Screening crystals of space group I4/mcm for a target volume per atom

Here we search 13 crystals of space group I4/mcm for a volume per atom of 16.5 Å³, allowing 0.5 Å³ either way. Every calculation is a PBE run in VASP 6.6.1, made for one candidate before moving on. For every candidate the mean atomic mass is known beforehand, as listed here.

| candidate | mean atomic mass (u) |
|---|---|
| TiSb2 | 97 |
| HoNiSi4 | 56 |
| Ta2Ag | 157 |
| BaPdF4 | 53 |
| MnNi4SiC2 | 43 |
| Fe4CoSiB2 | 42 |
| LaCr9Ge4 | 64 |
| TmCo9Si4 | 58 |
| Ti5Cr2Rh | 56 |
| KAu4Sn2 | 152 |
| SmCr9Ga4C | 61 |
| Ga2Pd | 82 |
| MgMnO3 | 25 |

Earlier results for crystals of space group I4/mcm show that those with a higher mean atomic mass mostly have a larger volume per atom. We use this to guide the choice.

We begin with Ta2Ag, and its volume per atom is found to be 18.3 Å³. To bring the value down, we move to KAu4Sn2, whose mean atomic mass of 152 u is lower. Its result is 24.6 Å³. This result for KAu4Sn2 runs against the rule of thumb, showing that other things besides the mean atomic mass matter. The search continues. Since the value is too high, we choose Ga2Pd, with a lower mean atomic mass of 82 u, and obtain 16.9 Å³. So this is the crystal we were seeking, and no further candidates need be examined.